This part of the data set records a search for the pressure that brings the mean nearest-neighbour distance of Zn2AsI (P-6m2) to 2.666 Å, to within 0.001 Å, using calculations with PBEsol in GPAW. Runs can be carried out at 0, 0.5, 1 and 2 GPa and at no other settings.

Starting at 0 GPa, the value obtained is 2.686 Å. The value so far was too high, and since pressure usually brings the atoms closer together, the search moved to 0.5 GPa, which gave 2.681 Å. Drawing a straight line through the two most recent results puts the target at about 2.00 GPa. The closest setting that can be used is 2 GPa, which gives 2.667 Å. This meets the target of 2.666 Å within the tolerance, and the search stopped after three runs in total.